Which of 12 crystals of two elements has a volume per atom of 13.53 Å³, within 0.70 Å³? The candidates are calculated one by one with PBE in VASP.

For all candidates, the mean atomic mass is available beforehand. The values are as follows.

| candidate | structure | mean atomic mass (u) |
|---|---|---|
| Al2C | CdI2 type | 22 |
| BeSn | Fd-3m | 64 |
| RhB3 | P6/mmm | 34 |
| Al3C2 | P-6m2 | 21 |
| Sn2F | Immm | 85 |
| ZnC | rock salt | 39 |
| BaCu | rock salt | 100 |
| NaC4 | Pmmm | 14 |
| Cu2Mo | F-43m | 74 |
| Zn3Se2 | P-3m1 | 71 |
| InB3 | R-3 | 37 |
| HfF5 | P6/mmm | 46 |

Earlier results for crystals of two elements show that those with a higher mean atomic mass mostly have a larger volume per atom. This guides the choice of candidates.

The search begins with ZnC, which gives 10.63 Å³. With the value too low, HfF5 is chosen next for its higher mean atomic mass of 46 u. Its result is 13.28 Å³. This crystal is the one looked for, and no further candidates need to be examined.